### Which of the crystals of space group P3m1 has the maximum zone-centre phonon frequency without LO shift we want?

Calculations with MACE-MPA-0+D3(BJ) in MACE are made one candidate at a time, to find which of 10 crystals of space group P3m1 has a maximum zone-centre phonon frequency without LO shift of 1102.0 cm⁻¹, within 10.0 cm⁻¹. Each candidate's mean nearest-neighbour distance has been calculated before, and the values are listed below.

```
candidate  mean nearest-neighbour distance (Å)
Ga3In5Se8                                 2.60
CaZn2O3                                   2.03
Ga6SbAs5                                  2.47
In6SbAs5                                  2.66
Al6SbAs5                                  2.46
In2TeSe                                   2.75
Cd3TeSe2                                  2.69
SiGe2SnO8                                 1.70
GaInS2                                    2.45
MgZn3S4                                   2.34
```

For crystals of space group P3m1, earlier calculations suggest that the maximum zone-centre phonon frequency without LO shift is mostly lower when the mean nearest-neighbour distance is larger. The choice of candidates follows that trend.

1. The first candidate is Cd3TeSe2, and its maximum zone-centre phonon frequency without LO shift comes out as 184.4 cm⁻¹.
2. Below the target, then. Next in line is SiGe2SnO8, chosen for its smaller mean nearest-neighbour distance of 1.70 Å, and it gives 1106.2 cm⁻¹.

This crystal fits, and the search ends here.